The question: at which pressure does the mean nearest-neighbour distance of PbTiO3 (cubic perovskite) reach 2.1376 Å, within 0.0020 Å? Calculations with PW91 in SIESTA 5.4.2 answer it. Runs are available only at 0, 3, 6 and 12 GPa.

At 0 GPa, the first run yields 2.1497 Å.

So far the value is too high. We know that pressure usually brings the atoms closer together. The search therefore moves to 3 GPa. The result is 2.1380 Å.

That result is close enough to the target of 2.1376 Å. The search stops here.